# Search among crystals of space group Cm for a given minimum optical phonon frequency

The question here is which of 11 crystals of space group Cm has a minimum optical phonon frequency of 91.77 cm⁻¹, within 2.00 cm⁻¹. I calculated the minimum optical phonon frequency for one candidate at a time with PET-OMat-S in UPET. The table below lists the bulk modulus of each candidate, taken from earlier calculations.

```
candidate    bulk modulus (GPa)
Si7Sn5                     55.8
Si5GePb2                   57.6
Y3Sc4N7                   170.2
Si7Ge4Sn3                  62.2
GaCuHg2Se3S                51.4
Cd3Cu3SeS5                 61.4
HfNb5C5                   221.5
Mg5SeS4                    52.2
Si10GePb                   75.4
SiGe5Sn6                   44.6
Al5InSb4As2                50.9
```

Among crystals of space group Cm, a higher bulk modulus has mostly gone with a higher minimum optical phonon frequency in earlier results. This guided the choice of candidates.

A first calculation for GaCuHg2Se3S gave 31.41 cm⁻¹. The value was too low. Y3Sc4N7 has a higher bulk modulus (170.2 GPa) and gave 90.91 cm⁻¹. The calculation for Y3Sc4N7 gave 90.91 cm⁻¹, which meets the target of 91.77 cm⁻¹.